**Search over biaxial strain in the (010) plane for a chosen mean nearest-neighbour distance of TaFePb2O6 (Pmm2)**

At which biaxial strain in the (010) plane does the mean nearest-neighbour distance of TaFePb2O6 (Pmm2) come to 2.0713 Å, within 0.0020 Å? This was determined from PBE calculations in VASP 6.6.1. Calculations can be carried out at -2, -1, 0, +1 and +2 % only.

The first run, at 0 %, gives 2.0550 Å.

This is too low, and from one run the direction to go is not known, so a second run is made at +2 %. It gives 2.0416 Å.

The linear estimate based on the last two points is about −2.4 %. Since −2 % is the nearest setting that can be used, it was run next and yields 2.0722 Å.

That lies within the tolerance, and no further runs were needed.